For Cu3Ag3Sn2 (Pmm2), the shear strain between [010] and [001] was sought at which the calculated mean nearest-neighbour distance equals 2.7761 Å within 0.0007 Å. All runs used SevenNet-l3i5 in SevenNet 0.13.0. Runs are restricted to 0, +1.5, +3 and +4.5 %.

At +1.5 %, the initial value is 2.7804 Å. This is above the target, and since a single run does not show which direction to take, a second run follows at +4.5 %, giving 2.7707 Å. A linear estimate from the last two points puts the target near +2.8 %, so the next run is at +3 %, the closest available setting. It yields 2.7759 Å. Since this is within the tolerance, no further runs are needed, and the search is complete after three runs.